# A screen of crystals that contain silver by bulk modulus

The question here is which of 12 crystals that contain silver reaches a bulk modulus of 44.9 GPa, give or take 5.0 GPa. We calculated the bulk modulus one candidate at a time, using PBEsol in VASP 6.6.1.

The table below lists the formation energy of each candidate, taken from earlier calculations.

| candidate | formation energy (eV/atom) |
|---|---|
| Al3Ag (Cu3Au type) | 0.0197 |
| In2Ag2Te3Se (C2) | -0.2524 |
| InAg2Au (P4/mmm) | -0.1153 |
| LiAgCl2 (R3m) | -1.1253 |
| CsKAg4IBrCl4 (Pm) | -0.9349 |
| Rb3AgCl4 (Pm-3m) | -1.4738 |
| TmInAg2 (Heusler) | -0.3383 |
| Ag2AuPd (Pmm2) | -0.0732 |
| LiCdAgSiSe4 (I-4) | -0.5589 |
| TiAlAg (P6_3/mmc) | -0.1972 |
| Ag2AsPN4 (I-4) | 0.1605 |
| NaAgCl2 (R3m) | -1.0700 |

Earlier results for crystals that contain silver show that those with a higher formation energy mostly have a higher bulk modulus. We used this to guide which candidate to try.

1. For TiAlAg, our first candidate, we get a bulk modulus of 122.4 GPa.
2. The result is too high. CsKAg4IBrCl4, with a formation energy of -0.9349 eV/atom, is a candidate with a lower formation energy, and it gives 10.3 GPa.
3. Following a straight line through the last two points, the target should be at a formation energy of roughly -0.7072 eV/atom. LiCdAgSiSe4 (-0.5589 eV/atom) is the closest remaining candidate, and it gives 45.6 GPa.

This crystal fits the target of 44.9 GPa, and the search ends after three runs.